**A crystal with a chosen minimum direct gap among crystals that contain nitrogen**

We search 11 crystals that contain nitrogen for a minimum direct gap of 0.92 eV, within 0.08 eV, calculating one candidate at a time with LDA in VASP. Each crystal structure had been relaxed with r2SCAN+rVV10 beforehand.

The table below gives the known mean atomic mass of every candidate.

| candidate | mean atomic mass (u) |
|---|---|
| AlB3N4 (Imm2) | 14.43 |
| AlB2N3 (C2/m) | 15.10 |
| GaB2PN2 (Amm2) | 25.06 |
| InB2PN2 (Amm2) | 32.57 |
| H2C9S2I2N2 (P-1) | 26.83 |
| CuCNO (Cm) | 26.39 |
| Ga2BrN (P-6m2) | 58.34 |
| PdN2O6 (P2_1/c) | 25.60 |
| AgCNO (Cm) | 37.47 |
| AlB2PN2 (Amm2) | 17.93 |
| NaCNO (Cm) | 16.25 |

For crystals that contain nitrogen, previous calculations show a trend: as the mean atomic mass rises, the minimum direct gap mostly falls. A higher mean atomic mass therefore suggests a smaller minimum direct gap.

1. We begin with AgCNO. Its minimum direct gap comes out as 2.20 eV.
2. The last value is too high. A higher mean atomic mass points to Ga2BrN, at 58.34 u, which gives 0.87 eV.

Its value matches the target of 0.92 eV within the tolerance, so this is the crystal the search looked for.